### Finding the share of Hf replaced by Nb that gives Zr2Hf3N5 (C2/m) a target formation energy

Here we search for the share of Hf replaced by Nb that brings the formation energy of Zr2Hf3N5 (C2/m) to −1.583 eV/atom within 0.020 eV/atom, using PBE in GPAW 26.7.0. Only 0, 33.3, 66.7 and 100 % can be chosen as settings for a run.

At 100 %, the starting point, the result is −1.314 eV/atom. The first run used a setting at one end of the range, and its value came out too high. That leaves only settings on one side, so the next run uses 33.3 %, which gives −1.591 eV/atom. That is within the tolerance, and the search ends here.